Search for the biaxial strain in the (0001) plane that gives VMnB2O6 (R-3) a target volume per atom

At which biaxial strain in the (0001) plane does VMnB2O6 (R-3) have a volume per atom of 9.664 Å³? A deviation of up to 0.020 Å³ is accepted. The search uses MACE-MPA-0 calculations run in MACE. Runs are possible only at the following settings: -1.2, 0, +1.2 and +2.4 %.

At 0 %, the first run gives 9.792 Å³. The last result was too high. It follows from physics that stretching a crystal usually gives it more volume. The search accordingly proceeds to -1.2 %. The run gives 9.662 Å³. The target of 9.664 Å³ is met within the tolerance. The search stops here. The exact target of 9.664 Å³ corresponds to about -1.18 %. This follows from interpolation between runs.